## Finding the share of Zr replaced by Al at which Zr (fcc) attains a chosen lattice parameter a

This section concerns the share of Zr replaced by Al needed for the lattice parameter a of Zr (fcc) to reach 4.53 Å, within a tolerance of 0.03 Å. I ran PET-MAD-S 1.6 calculations in UPET at successive settings. Calculations can be carried out only at the following settings: 0, 25, 75 and 100 %.

I started the search at 25 %, which gave 4.39 Å. The result is too low, but one point cannot show the direction of change, so I added a run at 0 %. This gave 4.55 Å.

With this value inside the tolerance, I stopped the search after two runs in total. If I interpolate between the runs, I obtain about 3.1 % as the setting giving exactly 4.53 Å.